### Finding a target ionisation energy among single layers

Among 16 single layers, the task is to find one with an ionisation energy of 5.786 eV, within 0.100 eV. Candidates were run with PBEsol+D3(BJ) in GPAW, one by one.

Below, each candidate is listed with its mean nearest-neighbour distance as found in earlier calculations.

```
candidate  mean nearest-neighbour distance (Å)
CdI2                                     2.953
InSe                                     2.622
BiBr3                                    2.857
GaS                                      2.338
BiSbTeSe2                                2.862
Ga2NCl                                   2.007
Sn3Te2S4                                 2.624
Sn3Se2S4                                 2.584
GaSe                                     2.442
CdBr2                                    2.754
BiCl3                                    2.712
CdCl2                                    2.613
BSb                                      2.128
In2NCl                                   2.174
Al2NCl                                   1.939
P                                        2.216
```

Among single layers, a larger mean nearest-neighbour distance has mostly gone with a higher ionisation energy in earlier results, and the search uses this. A first calculation for CdBr2 yields an ionisation energy of 7.082 eV. Too high, so we looked for a smaller mean nearest-neighbour distance. The choice is GaS, whose mean nearest-neighbour distance is 2.338 Å, and the result is 6.318 eV. The last two results, joined by a straight line, suggest a mean nearest-neighbour distance of about 2.048 Å. The nearest candidate still available is Ga2NCl at 2.007 Å. It gives 5.759 eV. That settles it. This crystal is the one looked for, after three runs in total.